The question is which of 15 crystals that contain tin reaches a shear modulus of 122.94 GPa, to within 4.00 GPa. Each candidate is calculated in turn using PET-MAD-S 1.6 in UPET 0.3.1. For each candidate, the mean nearest-neighbour distance was already available from earlier calculations:

```
candidate	structure	mean nearest-neighbour distance (Å)
Nb3GeSnC3	Pm	2.1501
Si4Ge5Sn3	P3m1	2.4761
CaSnNCl	R3m	2.4816
Ge3SnTe4	Pm-3m	3.0416
SiGeSn6	P-4m2	2.7096
Si14GeSn	Amm2	2.3687
GeSnS2	P4/mmm	2.8187
Pt5SnPb	P4/mmm	2.8139
Si8GeSnC10	Pm	1.8976
Y2MgAg2Sn	P3m1	2.8899
Si9Ge2Sn	Fmm2	2.3819
Be2SiSnSb4	I-4	2.5110
Si2GeSnC2	I-4m2	2.0664
GeSn	wurtzite	2.6614
SiGe8Sn	Cm	2.4557
```

Among crystals that contain tin, a larger mean nearest-neighbour distance has mostly come with a lower shear modulus in earlier results. The search used this to decide which candidate to try.

Starting with Si14GeSn, the calculated shear modulus is 50.57 GPa. Too low, so a crystal with a smaller mean nearest-neighbour distance is tried: Si8GeSnC10, at 1.8976 Å, which gives 159.41 GPa. From a straight line through the last two results, the target should lie at a mean nearest-neighbour distance of about 2.0555 Å. Si2GeSnC2, at 2.0664 Å, is the nearest of those left and gives 84.41 GPa. The search ends here without a match. After three runs, the results and the search rule place the mean nearest-neighbour distance of the wanted crystal between 1.8976 Å and 2.0664 Å, but no remaining candidate falls in that interval. Si8GeSnC10 came closest at 159.41 GPa.